Finding the biaxial strain in the (0001) plane at which ZrSnSe3S (P3m1) reaches the wanted minimum direct gap

This report tracks a search for the biaxial strain in the (0001) plane that brings the minimum direct gap of ZrSnSe3S (P3m1) to 0.95 eV within 0.01 eV, using PBE in FLEUR. Before these calculations, all structures had been relaxed with PBE+D3(BJ). Only the settings -1, 0, +1 and +2 % are available for runs.

The first run, at 0 %, gives 0.88 eV. This falls short of the target. To learn the direction, we run at +1 % and get 0.95 eV. 0.95 eV at +1 % meets the target of 0.95 eV. Total: two runs.